Aim: find among 10 crystals with the spinel structure that contain sulfur one whose formation energy is -0.5639 eV/atom, within 0.0500 eV/atom. Candidates are run one by one with SevenNet-0 in SevenNet. Earlier calculations give the following values of volume per atom for the candidates.

<table>
<tr><th>candidate</th><th>volume per atom (Å³)</th></tr>
<tr><td>Cr2FeS4</td><td>16.88</td></tr>
<tr><td>MgIn2S4</td><td>23.01</td></tr>
<tr><td>CuIr2S4</td><td>17.54</td></tr>
<tr><td>La2CdS4</td><td>29.45</td></tr>
<tr><td>Cr2CdS4</td><td>19.68</td></tr>
<tr><td>Y2CdS4</td><td>25.86</td></tr>
<tr><td>Ni2CuS4</td><td>15.52</td></tr>
<tr><td>LiMn2S4</td><td>17.07</td></tr>
<tr><td>Co2CuS4</td><td>15.22</td></tr>
<tr><td>Sc2CdS4</td><td>22.69</td></tr>
</table>

The choice is steered by earlier results for crystals with the spinel structure that contain sulfur, in which volume per atom and formation energy mostly move in opposite directions, a larger volume per atom going with a lower formation energy.

The calculation for LiMn2S4, the first candidate, gives -0.7407 eV/atom. That is too low, so a crystal with a smaller volume per atom is next: Ni2CuS4, whose volume per atom is 15.52 Å³. It gives -0.3023 eV/atom. Linear estimate from the last two results: a volume per atom of about 16.44 Å³. The closest remaining candidate is Cr2FeS4, at 16.88 Å³, which gives -0.5912 eV/atom. That matches the target of -0.5639 eV/atom. Search closed after three runs.